The search looks among 11 films with (010) faces for one with a maximum atomic spin moment of 1.18 μB, within 0.10 μB. Each candidate is calculated in turn with PBEsol in the unnamed plane-wave code. The table lists the candidates with their density of states near the Fermi level. The values come from earlier calculations.

| candidate | crystal structure | film | DOS within 0.2 eV of the Fermi level (states/eV per atom) |
|---|---|---|---|
| NbNiO4(010) | P2/c | 10.9 Å | 0.38 |
| MnW(010) | Cmm2 | 6.4 Å | 1.22 |
| Fe3NiPdPt(010) | Amm2 | 5.5 Å | 0.92 |
| TiRuO4(010) | – | 13 Å, O at the surface | 0.55 |
| Co2Pd4Si3(010) | Amm2 | 10.3 Å | 0.66 |
| CuWO4(010) | P2/c | 5.5 Å | 0.24 |
| Fe2Ni3PdB3(010) | – | 8 Å, Pd at the surface | 0.69 |
| Fe3Co5Ni5Ru2(010) | – | 9 Å, Ru at the surface | 1.38 |
| Y2Mn2AlSb(010) | Amm2 | 7.9 Å | 0.85 |
| MnFeP2(010) | Pmn2_1 | 5.2 Å | 0.91 |
| Fe5CoNi2(010) | Cmm2 | 7.7 Å | 1.04 |

Earlier results for films with (010) faces suggest a rule. A higher density of states near the Fermi level mostly comes with a larger maximum atomic spin moment. Candidates were chosen with this in mind.

1. The search begins with MnW(010), which gives 1.78 μB.
2. This exceeds the target. Fe5CoNi2(010) is chosen next, since its density of states near the Fermi level of 1.04 states/eV per atom is lower. The result is 2.86 μB.
3. The value for Fe5CoNi2(010) moved away from the target, against expectation. The density of states near the Fermi level is therefore not the whole story. The search goes on. Since the value is too high, a candidate with a lower density of states near the Fermi level is chosen, namely NbNiO4(010) (0.38 states/eV per atom). The calculation gives 1.25 μB.

The crystal meets the condition. The search took three runs.